### Finding a crystal with a set maximum zone-centre phonon frequency without LO shift among crystals of three elements

Among 13 crystals of three elements, one with a maximum zone-centre phonon frequency without LO shift of 495 cm⁻¹ is sought. The tolerance is 40 cm⁻¹. Candidates are calculated one after another with SevenNet-l3i5 in SevenNet.

Each candidate appears below with its known mean atomic mass.

| candidate | structure | mean atomic mass (u) |
|---|---|---|
| RbBrF6 | R-3 | 34.9 |
| AgHF2 | R-3m | 36.7 |
| Sr4Nb2O9 | P-3m1 | 45.4 |
| TiMoN | P3m1 | 52.6 |
| SrCd2Sb2 | P-3m1 | 111.2 |
| SnSiO4 | P6_3mc | 35.1 |
| Hf2Ta3C5 | R-3m | 96.0 |
| YTiO3 | R-3c | 37.0 |
| Co2Pt3Si10 | I4/mmm | 65.6 |
| NbPbO3 | cubic perovskite | 69.6 |
| Ag2BC2 | I4/mmm | 50.1 |
| Sc3InN | Pm-3m | 52.7 |
| Na2PbO2 | I4/mmm | 57.0 |

For crystals of three elements, earlier results link mean atomic mass and maximum zone-centre phonon frequency without LO shift. A higher value of one mostly comes with a lower value of the other. The choice of candidates follows this.

1. Sc3InN is calculated first. It gives 341 cm⁻¹.
2. The result is too low. So the search turns to a lower mean atomic mass. The choice is YTiO3, at 37.0 u. Its result is 517 cm⁻¹.

The result matches the target of 495 cm⁻¹ within the tolerance. The search ends with this crystal.